Selecting one of the crystals that contain sulfur by its effective electron mass

Our task is to find, among 12 crystals that contain sulfur, a crystal whose effective electron mass equals 0.580 mₑ within 0.020 mₑ. Calculations with optB86b-vdW in VASP are carried out for one candidate at a time. The geometries were not optimized anew: they had been relaxed beforehand with PBE+D3(BJ).

We begin from the values of minimum direct gap found in earlier calculations, which are given for each candidate in the table.

| candidate | minimum direct gap (eV) |
|---|---|
| PtSnS4 (P2/m) | 1.1 |
| In2SeS (P-3m1) | 0.5 |
| HfS2 (CdI2 type) | 1.8 |
| WMoSe2S2 (P3m1) | 1.5 |
| BiSbTe2S (R3m) | 0.5 |
| ZrHf3Se2S6 (Pm) | 0.6 |
| In4Se3S (P3m1) | 0.3 |
| Ga3InSe3S (P3m1) | 0.7 |
| MoS2 (R3m) | 1.8 |
| TaReS4 (Pm) | 1.4 |
| Ga4Se3S (P3m1) | 0.8 |
| WSeS (R3m) | 1.8 |

Since earlier results for crystals that contain sulfur show that a larger minimum direct gap mostly accompanies a larger effective electron mass, we let the minimum direct gap guide the choice.

We begin with BiSbTe2S, for which the calculation gives 0.225 mₑ.

The result falls short of the target. We therefore turn to TaReS4, whose minimum direct gap is larger at 1.4 eV, and obtain 0.665 mₑ.

A straight line through the last two results puts the target at a minimum direct gap of about 1.2 eV. Of the remaining candidates, PtSnS4 comes nearest (1.1 eV), and it gives 0.529 mₑ.

Let us summarize the search. Following its rule and the results gathered, one expects the desired crystal to have a minimum direct gap no lower than 1.1 eV and no higher than 1.4 eV. Inspection of the remaining candidates shows that none has a minimum direct gap in this interval, so the search yields no crystal. For comparison, PtSnS4 gave the closest value, 0.529 mₑ, over the three runs carried out.